Screening crystals of space group P3m1 for a target maximum zone-centre phonon frequency without LO shift

The question is which of 13 crystals of space group P3m1 reaches a maximum zone-centre phonon frequency without LO shift of 167 cm⁻¹, within 30 cm⁻¹. Each candidate is calculated in turn, with PBE in the unnamed plane-wave code.

The volume per atom of every candidate is known from earlier calculations:

| candidate | volume per atom (Å³) |
|---|---|
| Hg6TeSe4S | 31.0 |
| ZnCdTe2 | 32.8 |
| Si3GeSnC3 | 14.3 |
| Ge13Sn3 | 26.2 |
| CsAu3PCl | 32.8 |
| ZnPbSe2 | 30.8 |
| Sc2GaN3 | 13.6 |
| HgSiN2 | 12.7 |
| KTlSnF6 | 17.6 |
| Cd3HgSeS3 | 27.1 |
| ScBN2 | 10.1 |
| Al3Ga5N8 | 11.3 |
| GaIn2As2N | 23.1 |

Guide for the search: in earlier results for crystals of space group P3m1, the maximum zone-centre phonon frequency without LO shift is mostly lower where the volume per atom is larger. Start with Sc2GaN3. The run gives 651 cm⁻¹. The result is too high. Next is a crystal with a larger volume per atom: Cd3HgSeS3, with 27.1 Å³. It gives 273 cm⁻¹. A straight line through the last two results puts the target at a volume per atom of about 30.9 Å³. Of the candidates left, ZnPbSe2 comes nearest with 30.8 Å³, and it gives 191 cm⁻¹. This crystal is the one sought. The search ends.